### Locating the strain along [001] under uniaxial stress that gives Si6SnC (P-42m) a chosen mean nearest-neighbour distance

This brief seeks the strain along [001] under uniaxial stress that brings the mean nearest-neighbour distance of Si6SnC (P-42m) to 2.1802 Å within 0.0006 Å, using PBE in ABINIT. No settings other than 0, +0.75, +1.5 and +2.25 % are available for calculation.

First run: 2.1758 Å at 0 %. Current value: too low. As stretching a crystal usually moves its atoms apart, the search turns to +1.5 %, which returns 2.1815 Å. The target lies between the results at 0 % and +1.5 %, so the next run is at +0.75 %, between them. It gives 2.1786 Å. No setting meets the target. +0.75 % and +1.5 % are neighbours, and 2.1802 Å lies between their results, but neither is within the tolerance. The closest is +1.5 %, at 2.1815 Å. A straight line between the two reaches 2.1802 Å at about +1.16 %.